The target is a cohesive energy of 3.69 eV/atom, within 0.04 eV/atom, among 10 crystals that contain silver. Each candidate is calculated in turn with Hartree-Fock, using VASP. All structures were first relaxed with HSE06. Below, the candidates appear with their mean atomic mass, which is known in advance.

| candidate | structure | mean atomic mass (u) |
|---|---|---|
| AgBS2 | I-42d | 46 |
| AgCSN | R3m | 41 |
| LiAgB2S4 | I-4 | 33 |
| LiAgB2O4 | I-4 | 25 |
| AlAgO2 | R-3m | 42 |
| AgGaS2 | P3m1 | 60 |
| GaAgO2 | R-3m | 52 |
| AgTeCN | R3m | 65 |
| AlAgS2 | P3m1 | 50 |
| LiAgB2Se4 | I-4 | 57 |

Earlier results for crystals that contain silver show that those with a higher mean atomic mass mostly have a lower cohesive energy. This guides the choice among the candidates.

Starting with AlAgO2 gives 3.18 eV/atom. The value is below the target. A candidate with a lower mean atomic mass, LiAgB2O4 at 25 u, gives 3.68 eV/atom. With this result, the crystal sought has been found, and the search stops after two runs.